**What biaxial strain in the plane normal to [001] gives BAs (zinc blende) the wanted minimum direct gap**

I want the biaxial strain in the plane normal to [001] at which BAs (zinc blende) has a minimum direct gap of 3.34 eV, to within 0.01 eV. The runs are r2SCAN calculations in the unnamed plane-wave code. My calculations are restricted to -3, -2.5, -2, -1.5, -1, -0.5 and 0 %, so the answer has to come from those runs.

I start at 0 %, which gives 3.44 eV.

My first run was at one end of the range of settings, and its value came out too high. That leaves only settings on one side, so I ran -1.5 % next. It gives 3.34 eV. The result matches the target of 3.34 eV closely enough, so I end the search.